# Selecting by maximum zone-centre phonon frequency without LO shift among crystals of space group Pm-3m that contain oxygen

I sought, among 10 crystals of space group Pm-3m that contain oxygen, a crystal with a maximum zone-centre phonon frequency without LO shift of 475.9 cm⁻¹ within 10.0 cm⁻¹. The maximum zone-centre phonon frequency without LO shift was computed with MACE-MPA-0 in MACE, one candidate at a time. I begin with the volume per atom of the candidates, known from earlier calculations and given in the table below.

| candidate | volume per atom (Å³) |
|---|---|
| SnPb3O | 26.1 |
| Lu3MgO | 21.5 |
| Ba3GeO4 | 19.9 |
| Ba3GeO | 31.4 |
| Y3MgO | 22.8 |
| Sr3ZnO | 27.9 |
| Hf3NbO8 | 10.8 |
| Li8Se3O | 15.6 |
| Ba4Se3O | 34.1 |
| Sc3GaO | 16.7 |

For crystals of space group Pm-3m that contain oxygen, previous results indicate that the maximum zone-centre phonon frequency without LO shift is mostly lower when the volume per atom is larger. This tells me which candidate to take next. I began with Ba3GeO, for which the maximum zone-centre phonon frequency without LO shift comes out as 160.3 cm⁻¹. This is too low, so I turned to a crystal with a smaller volume per atom: Ba3GeO4, whose volume per atom is 19.9 Å³. It gives 246.9 cm⁻¹. The result is below the target. Moving to a smaller volume per atom, I took Hf3NbO8, at 10.8 Å³, which gives 663.5 cm⁻¹. A linear estimate from the last two results places the target near a volume per atom of 14.9 Å³. The closest remaining candidate is Li8Se3O (15.6 Å³), which gives 479.2 cm⁻¹. I stop here, since this crystal meets the target of 475.9 cm⁻¹.